Target: a density of 10.657 g/cm³ for HfMo2N3 (P6_3/mmc), within 0.020 g/cm³. The biaxial strain in the (11-20) plane is varied. Runs use r2SCAN in VASP 6.6.1. Runs are available only at 0, +1, +2 and +3 %.

First run: 0 %, giving 10.799 g/cm³.

The value so far is too high. Since stretching a crystal usually lowers its density, the next setting is +1 %. It gives 10.665 g/cm³.

This is within the tolerance. The search ends.